**Searching crystals that contain oxygen for a target mean nearest-neighbour distance**

Among 11 crystals that contain oxygen, we look for a crystal whose mean nearest-neighbour distance equals 2.00 Å within 0.01 Å. Each candidate is calculated in turn with PW91 in SIESTA. Each candidate's mean atomic mass, known in advance, appears in the table below.

```
candidate  structure  mean atomic mass (u)
AlInO3           R3c                  38.0
Sr2NbRuO6     P4/mmm                  46.5
Li4H3IO3      P2_1/m                  18.7
TiO2        P4_2/mnm                  26.6
YAlO3           R-3c                  32.8
LiCr4AsO8      I-4m2                  29.8
Ba2ZrSnO6      Fm-3m                  58.1
HfWO5           I4mm                  63.2
Ba2ScTaO6      Fm-3m                  59.7
MnCoCu2O4      I-4m2                  38.1
CdO         wurtzite                  64.2
```

In earlier results for crystals that contain oxygen, the mean nearest-neighbour distance is mostly larger where the mean atomic mass is higher. This guides which candidate we examine next. The first candidate, TiO2, gives 1.96 Å. Since the result is too low, the next candidate has a higher mean atomic mass. For LiCr4AsO8 (29.8 u), we obtain 2.00 Å. This crystal meets the requirement, and no further candidates need checking.